Controlling the mean nearest-neighbour distance of Hf2CN (Pmmn) with the biaxial strain in the (100) plane

For Hf2CN (Pmmn), we look for the biaxial strain in the (100) plane that brings the mean nearest-neighbour distance to 2.259 Å, allowing a tolerance of 0.002 Å. Each run is a PBE calculation in GPAW. Keep in mind that runs are possible at -2.4, -1.6, -0.8 and 0 % and at no other settings.

We begin at 0 %, which gives 2.282 Å.

The result is too high. Physics helps with the next choice here: stretching a crystal usually moves its atoms apart. Following this, we move to -1.6 %, which gives 2.260 Å.

The result is within the tolerance of the target value, so no further runs are needed. In total the search took two runs.